Goal: find the biaxial strain in the (0001) plane at which Ba3SrNb2O9 (P6_3/mmc) has a mean nearest-neighbour distance of 2.163 Å, within 0.001 Å. We use PBE calculations in Quantum ESPRESSO 7.5. The data set covers -2.25, -1.5, -0.75 and 0 % and no other settings.

Run 1 is at 0 %. The result is 2.172 Å. So far the result is too high. We know that stretching a crystal usually moves its atoms apart. This points to −0.75 %, which gives 2.169 Å.

The last two runs give a linear estimate of about −2.25 %. The next run is at −2.25 %, the nearest available setting. It gives 2.163 Å. This is close enough to 2.163 Å. The search is complete.